The question is which of 15 crystals that contain molybdenum has a formation energy of −0.88 eV/atom, within 0.04 eV/atom. The formation energy is calculated with PBE+D3(BJ) in VASP 6.6.1, one candidate at a time. Earlier calculations give the mean nearest-neighbour distance for each candidate, as shown below.

| candidate | structure | mean nearest-neighbour distance (Å) |
|---|---|---|
| Mo3Te2S4 | Cm | 2.4668 |
| Mo4Te7Se | Pm | 2.7026 |
| TiMoSe4 | P-3m1 | 2.5396 |
| ReMoSe4 | C2/m | 2.5135 |
| W3MoTe4S4 | Pm | 2.5450 |
| NbW2MoSe5S3 | Pm | 2.4630 |
| CdMoTeO6 | P-42_1m | 1.8775 |
| NbMo3Te4Se4 | P3m1 | 2.6258 |
| VMoSe3S | P3m1 | 2.4595 |
| ReMoTe2S2 | P3m1 | 2.5056 |
| ZrMoS4 | P-6m2 | 2.4842 |
| Mo3TeSe4S | Cm | 2.5037 |
| W3MoTe8 | Pmm2 | 2.7211 |
| W3MoTe5Se3 | Pm | 2.6322 |
| WMoSe4 | Pmma | 2.5311 |

Among crystals that contain molybdenum, a larger mean nearest-neighbour distance has in earlier results mostly gone with a higher formation energy, which served as a guide in choosing the next candidate. A calculation for Mo3TeSe4S, the first candidate, yields −0.65 eV/atom. This is too high, so a crystal with a smaller mean nearest-neighbour distance is taken next: VMoSe3S, with a mean nearest-neighbour distance of 2.4595 Å. It gives −0.76 eV/atom. As the value is above the target, CdMoTeO6 is chosen next for its smaller mean nearest-neighbour distance of 1.8775 Å, and it gives −1.57 eV/atom. The search ended without a match. Taken together, the results and the rule that guided the search place the sought crystal at a mean nearest-neighbour distance between 1.8775 Å and 2.4595 Å, yet none of the remaining candidates falls within that interval. The closest value obtained was that of VMoSe3S, at −0.76 eV/atom.